# Finding the pressure at which SrTi2PbO6 (P4/mmm) reaches a target band gap

Target: a band gap of 1.92 eV for SrTi2PbO6 (P4/mmm), within 0.01 eV. Setting to vary: pressure. Each value is calculated with PBE in Quantum ESPRESSO. The available settings are 0, 3, 6, 9 and 12 GPa. No other values can be run.

The first run is at 0 GPa. It gives 1.89 eV. As the first run was made at an end of the range and fell short, there is just one direction left to explore. Trying 6 GPa gives 1.96 eV. Draw a straight line through the last two points. It hits the target near 2.6 GPa. The next run is at 3 GPa and gives 1.92 eV. The tolerance is met, and no further run is needed.